Which of 13 crystals that contain iron has a net spin moment per atom of 1.31 μB, within 0.05 μB? We calculate the net spin moment per atom one candidate at a time with LDA in VASP. From earlier calculations, the density of states near the Fermi level of every candidate is already known:

```
candidate    structure  DOS within 0.2 eV of the Fermi level (states/eV per atom)
Fe3Co3Si2          R3m                                                      0.804
LiFeS2           P-3m1                                                      0.889
La2AlFeO6        Fm-3m                                                      0.435
FeW3              R-3m                                                      0.890
Fe2Ni3            C2/m                                                      1.129
FeCoRuSi         F-43m                                                      0.701
Fe2Ni2Pd5Si     P4/mmm                                                      1.109
FeCo5Pd2          P3m1                                                      1.023
Fe2CoNiB4           Pm                                                      0.563
ScFe2BiO6           R3                                                      0.550
MnFe3             R-3m                                                      1.322
FeRh              Cmmm                                                      1.393
MnFe2Ni3        P4/mmm                                                      1.174
```

Guiding the search is a trend seen earlier in crystals that contain iron, whose members with a higher density of states near the Fermi level mostly show a larger net spin moment per atom.

First up is ScFe2BiO6: 0.59 μB. The value lies below the target. Next is FeCo5Pd2, whose density of states near the Fermi level of 1.023 states/eV per atom is higher, and it gives 1.34 μB. The search is therefore over: this crystal meets 1.31 μB.